This entry searches for the thickness of a film with (100) faces at which RuS2 (Pnnm) has a mean nearest-neighbour distance of 2.177 Å, within 0.003 Å. All runs use PBEsol in VASP 6.6.1. Runs are available only at 4.5, 6.8, 9 and 11.3 Å.

At 4.5 Å, the first run gives 2.161 Å.

Since the first value was too low and came from an end setting, the search can only move one way. It moves to 6.8 Å, which gives 2.176 Å. That is close enough to 2.177 Å. Search done after two runs.